One candidate at a time, PBEsol calculations in the unnamed code give the ionisation energy of 11 films that contain zinc, until one reaches 2.0 eV within 0.1 eV. Earlier calculations give the band gap of each candidate, listed below.

| candidate | crystal structure | film | band gap (eV) |
|---|---|---|---|
| Zn2CdHgS4(11-20) | P3m1 | 7.9 Å | 1.8 |
| ZnHg4Te4Se(11-20) | R3m | 4.5 Å | 1.4 |
| ZnCd2HgO4(11-20) | P3m1 | 3.5 Å | 1.3 |
| MgZn3O4(010) | Cm | 6.5 Å | 1.8 |
| ZnCd3HgTe5(010) | Cm | 9.1 Å | 1.3 |
| MgZn2P2(11-20) | – | 8 Å, Zn at the surface | 0.9 |
| Zn2CdHg2Te5(010) | Imm2 | 6.7 Å | 1.0 |
| ZnTe(110) | zinc blende | 8.6 Å | 1.9 |
| ZnHgSeS(11-20) | P3m1 | 4.0 Å | 2.0 |
| K4ZnP2(11-20) | R-3m | 5.6 Å | 0.6 |
| ZnHgTeSe(11-20) | P3m1 | 4.3 Å | 2.1 |

Earlier results for films that contain zinc show that those with a larger band gap mostly have a higher ionisation energy, which guides the choice.

First, ZnCd2HgO4(11-20) is calculated: 5.5 eV. This is too high, so a crystal with a smaller band gap is next: K4ZnP2(11-20), at 0.6 eV. It gives 2.0 eV. The result is within tolerance, and the search ends with this crystal after two runs.